Task: find the share of Al replaced by In that brings the longitudinal speed of sound of AlN (zinc blende) to 10.726 km/s (tolerance 0.300 km/s). Method: PBEsol, program: the unnamed code. The set of settings for which results can be obtained is limited to 0, 25, 50, 75 and 100 %.

A first calculation at 25 % returns 8.293 km/s.

The value lies below the target. With only one run, the direction is unknown, so 50 % is tried next. It yields 7.000 km/s.

The step was in the wrong direction. At 0 %, on the other side, the value is 10.517 km/s.

This meets the target 10.726 km/s within the tolerance. The search ends, having taken three runs.

The complete sequence of runs is given in the following table.

```
share replaced (%)  longitudinal speed of sound (km/s)
25                                               8.293
50                                               7.000
0                                               10.517
```